At which strain along [001] under uniaxial stress does the volume per atom of InTe (I4/mcm) come to 35.28 Å³, within 0.02 Å³? This is answered by BEEF-vdW calculations carried out in VASP 6.6.1. The settings available for runs are limited to 0, +0.8, +1.6 and +2.4 %.

A first run is made at +0.8 %, giving 35.42 Å³. It is known that stretching a crystal usually gives it more volume. With the current value too high, 0 % was therefore chosen next, and 35.28 Å³ was obtained. The target of 35.28 Å³ is thus met within the tolerance, and the search is concluded after two runs.